Which of 11 crystals that contain aluminium has a density of states near the Fermi level of 0.44 states/eV per atom, within 0.01 states/eV per atom? We calculate the density of states near the Fermi level for one candidate at a time, with PW91 in Elk 10.4.9. Structures come from an earlier relaxation with PBE. For guidance, the table gives the mean atomic mass of every candidate, already known.

```json
[
  {"candidate": "AlAg (R-3m)", "mean atomic mass (u)": 67.43},
  {"candidate": "Zr2Al3In3 (P-4m2)", "mean atomic mass (u)": 75.98},
  {"candidate": "AlNiCu (half-Heusler)", "mean atomic mass (u)": 49.74},
  {"candidate": "Zr2MnAl (Heusler)", "mean atomic mass (u)": 66.09},
  {"candidate": "AlCo (CsCl type)", "mean atomic mass (u)": 42.96},
  {"candidate": "Zr2HfAl (Heusler)", "mean atomic mass (u)": 96.98},
  {"candidate": "AlPtW6 (Pm-3)", "mean atomic mass (u)": 165.64},
  {"candidate": "Al3Cu (P4/mmm)", "mean atomic mass (u)": 36.12},
  {"candidate": "Zr2Al3Tl3 (P-4m2)", "mean atomic mass (u)": 109.57},
  {"candidate": "Zr2Al3Ga3 (P-4m2)", "mean atomic mass (u)": 59.07},
  {"candidate": "Zr2Al3Sn3 (P-4m2)", "mean atomic mass (u)": 77.44}
]
```

For crystals that contain aluminium, earlier results link a higher mean atomic mass mostly to a higher density of states near the Fermi level. The next candidate is chosen accordingly.

Zr2Al3Tl3 comes first and gives 0.51 states/eV per atom.

The result is above the target, so the next candidate has a lower mean atomic mass. Zr2HfAl, at 96.98 u, gives 1.40 states/eV per atom.

Zr2HfAl goes against the expected trend and lands further from the target, so more than mean atomic mass matters here. The search continues. Since the value is too high, we pick Al3Cu, whose mean atomic mass is lower at 36.12 u. The result is 0.30 states/eV per atom.

The last two results, joined by a straight line, point to a mean atomic mass near 43.87 u. Among those left, AlCo at 42.96 u is closest, and it gives 0.44 states/eV per atom.

This crystal is therefore the one looked for. Search complete after four runs.